# Finding a target band gap within crystals of two elements

Among 12 crystals of two elements, I search for a band gap of 3.778 eV within 0.100 eV, using mBJ in VASP for one candidate after another. All structures come from an earlier relaxation with r2SCAN+D3(BJ). I already have the mean atomic mass for every candidate, as listed here.

| candidate | structure | mean atomic mass (u) |
|---|---|---|
| CS2 | rutile | 25.38 |
| HgS | Pnma | 116.33 |
| HgSe | Pnma | 139.78 |
| Te2C | Pnma | 89.07 |
| Se2C | rutile | 56.65 |
| AuCl3 | P2_1/c | 75.83 |
| Bi2O3 | Fd-3m | 93.19 |
| SeC | Pnma | 45.49 |
| Se2C | Pnma | 56.65 |
| CO2 | Pnma | 14.67 |
| Te2C | rutile | 89.07 |
| ZrSe2 | CdI2 type | 83.06 |

My choice was guided by earlier results for crystals of two elements. In these, a higher mean atomic mass mostly comes with a smaller band gap.

I start with HgSe, whose band gap comes out at 1.624 eV.

Since the value is below the target, I choose HgS, whose mean atomic mass is lower at 116.33 u. Its result is 2.232 eV.

That is too low, so I take a crystal with a lower mean atomic mass next: Bi2O3, with 93.19 u. It gives 3.754 eV.

This is the crystal I was looking for.